The band gap of crystals of space group P6_3mc and the search for a given value

Using PBEsol in the unnamed code, I calculated the band gap for one candidate at a time, to find which of 15 crystals of space group P6_3mc reaches 4.28 eV within 0.10 eV.

As a starting point, here are the formation energies of the candidates from earlier calculations.

| candidate | formation energy (eV/atom) |
|---|---|
| VBC2 | 0.4180 |
| YScCO | -1.8552 |
| MoN | -0.6050 |
| CaCuBi | -0.5015 |
| CdHClO | -1.1555 |
| NaSnP | -0.3156 |
| NaZnP | -0.3585 |
| ZnHgSe2 | -0.4073 |
| Mg2Ni3O8 | -1.3548 |
| TaBC2 | 0.5319 |
| CaAlAsO | -1.8752 |
| SiGeO4 | -2.1759 |
| HfTiMoC | -0.2995 |
| BaNiO3 | -1.7806 |
| LiScGe | -0.6797 |

Among crystals of space group P6_3mc, a higher formation energy has mostly gone together with a smaller band gap in earlier results, and this guided the search.

Starting with NaZnP, I obtained a band gap of 0.63 eV. That is too low, so I took a crystal with a lower formation energy next: CaAlAsO, with a formation energy of -1.8752 eV/atom. It gave 2.03 eV. To bring the value up, the next crystal needed a lower formation energy. I took SiGeO4, with -2.1759 eV/atom, and the result was 4.24 eV. This crystal is therefore the one sought, found after three runs.